Reaching a set band gap in CsF (rock salt) by varying the pressure

Goal: find the pressure at which CsF (rock salt) has a band gap of 7.85 eV (±0.01 eV). All runs used TASK in GPAW. All structures had been relaxed with PBEsol before these runs. Runs are only available at 0, 1, 2 and 3 GPa.

Starting at 0 GPa: 8.00 eV. The value from the first run, at the edge of the available settings, is too high. That leaves one direction only, and 1 GPa gives 7.94 eV. Not far enough yet. Going further, to 2 GPa, gives 7.85 eV. That is within the tolerance, so the search stops here.

For reference, here are all the runs in the order they were made.

\begin{tabular}{lr}
\hline
pressure (GPa) & band gap (eV) \\
\hline
0 & 8.00 \\
1 & 7.94 \\
2 & 7.85 \\
\hline
\end{tabular}